Tuning the transverse speed of sound of CdS (zinc blende) through the pressure

The task is to determine the pressure that brings the transverse speed of sound of CdS (zinc blende) to 1.75 km/s ± 0.02 km/s, by calculations with PBEsol in Quantum ESPRESSO 7.5. No setting other than 0, 2, 4 and 8 GPa is available for a run.

The first run, at 0 GPa, gives 1.91 km/s. A value too high at the extreme setting leaves settings on one side only. Of these, 4 GPa comes next. Its result is 1.68 km/s. A linear estimate from the last two results puts the target near 2.8 GPa. The closest setting available, 2 GPa, gives 1.80 km/s. The target of 1.75 km/s falls between the results of the neighbouring settings 2 GPa and 4 GPa. Both results lie outside the tolerance, so no setting is found. Of the two, 2 GPa comes closest, with 1.80 km/s. Interpolating linearly gives about 2.8 GPa.

All runs are collected in the following table, in chronological order.

| pressure (GPa) | transverse speed of sound (km/s) |
|---|---|
| 0 | 1.91 |
| 4 | 1.68 |
| 2 | 1.80 |